Among 12 films with (11-20) faces, a crystal is sought whose ionisation energy equals 6.6 eV, within 0.1 eV. Each candidate is calculated in turn with LDA in SIESTA 5.4.2.

For each candidate, the band gap is known from earlier calculations and is given here.

```
candidate        crystal structure                     film  band gap (eV)
MgZn3O4(11-20)                P3m1                    4.8 Å            2.1
SrZrO2(11-20)                  R3m                    5.5 Å            0.2
ZnSnSb2(11-20)                 R3m                    4.4 Å            0.5
VGe2Sb(11-20)                  R3m                    3.6 Å            0.3
ZnHgTeSe(11-20)               P3m1                    8.5 Å            1.5
Ge2PbTe3(11-20)                  –  13 Å, Pb at the surface            0.5
ZnSiN2(11-20)                 P3m1                    9.1 Å            1.3
SrCdF4(11-20)                 R-3m                    5.9 Å            3.9
MgSnCS(11-20)                  R3m                    5.7 Å            0.2
KYF4(11-20)                   R-3m                    5.9 Å            6.5
MgZnSeS(11-20)                P3m1                   16.1 Å            2.4
ZnSe(11-20)               wurtzite                    6.0 Å            2.6
```

Guided by earlier results for films with (11-20) faces, in which a larger band gap mostly came with a higher ionisation energy, the search picks its candidates accordingly.

1. Calculation begins with MgSnCS(11-20), which gives 3.7 eV.
2. Since the result falls short of the target, the next candidate is SrCdF4(11-20), with a larger band gap of 3.9 eV. Its result is 6.6 eV.

The result matches the target of 6.6 eV within the tolerance, so this is the crystal that was looked for.